# Setting the strain along [100] under uniaxial stress to obtain a target density for Au4Br2N3Cl (C2)

Our question concerns Au4Br2N3Cl (C2): what strain along [100] under uniaxial stress brings its density to 8.23 g/cm³, give or take 0.01 g/cm³? To find out, we run PBE calculations in CP2K 2026.2. Keep in mind that runs are available only at -3, -1.5, 0, +1.5 and +3 %, so the answer has to be one of these values.

We begin with a run at 0 %, which gives 8.15 g/cm³. Since the value is too low and stretching a crystal usually lowers its density, there is no need to test settings on the other side. The next run, at -3 %, produces 8.23 g/cm³. This lies within the tolerance of the target, so the search ends here.